Calculations with SevenNet-0 in SevenNet 0.13.0 were used to find the biaxial strain in the (001) plane at which Al2In3As5 (Cm) attains a mean nearest-neighbour distance of 2.562 Å, within 0.001 Å. Runs are restricted to the settings -1.5, -0.75, 0, +0.75 and +1.5 %.

At 0 %, the first calculation yielded 2.556 Å. Because stretching a crystal usually moves its atoms apart, a value that is too low indicates on which side the next setting should lie. Accordingly, +1.5 % was tried, with a result of 2.567 Å.

A linear estimate from the last two runs places the target near +0.82 %. The run was made at +0.75 %, the closest setting available, and gave 2.562 Å. This lies within the tolerance, and the search was ended after three runs.